The question here concerns AlGa2Sb2P (P3m1): what biaxial strain in the (0001) plane brings its density to 4.585 g/cm³, give or take 0.010 g/cm³? Calculations with PET-MAD-S 1.6, carried out in UPET 0.3.1, provide the answer. For this question we are restricted to runs at 0, +0.75, +1.5 and +2.25 %.

A first calculation at +1.5 % returns 4.559 g/cm³. The result up to this point is too low. It is known that stretching a crystal usually lowers its density, so the setting has to be shifted accordingly, and with +0.75 % the calculation gives 4.612 g/cm³. No available setting reaches the target. The two neighbouring settings +0.75 % and +1.5 % bracket 4.585 g/cm³, yet both results miss it by more than the tolerance. Of these, +1.5 % comes closest with 4.559 g/cm³, and a linear interpolation places the target at about +1.13 %.